The aim here is to find which of 11 crystals of space group P3m1 has a density of states near the Fermi level of 0.639 states/eV per atom within 0.010 states/eV per atom, calculating the density of states near the Fermi level with PBEsol in CP2K for one candidate at a time. Before these calculations, all structures were relaxed with r2SCAN.

The mean atomic mass, already known for each candidate, is listed in the following table.

| candidate | mean atomic mass (u) |
|---|---|
| CoNi2Ir3Si3 | 93.03 |
| HfMo2SiC4 | 55.81 |
| V3Re7 | 145.63 |
| In2AgAu | 133.62 |
| Ta2CN | 96.98 |
| ZrHfSnSe6 | 95.81 |
| ZrNb2MoN4 | 53.63 |
| HfNbWC3 | 81.88 |
| V3Al2WC2 | 51.83 |
| ZrNbWC3 | 67.33 |
| TiNbWC3 | 60.11 |

Earlier results for crystals of space group P3m1 show that those with a higher mean atomic mass mostly have a higher density of states near the Fermi level, and this guided the choice of candidates.

Starting with TiNbWC3, the calculation yields 0.369 states/eV per atom. Since the result lies below the target, the next candidate has a higher mean atomic mass. It is CoNi2Ir3Si3, at 93.03 u, and it gives 0.646 states/eV per atom. This is the crystal the search was looking for, so no further candidates were examined.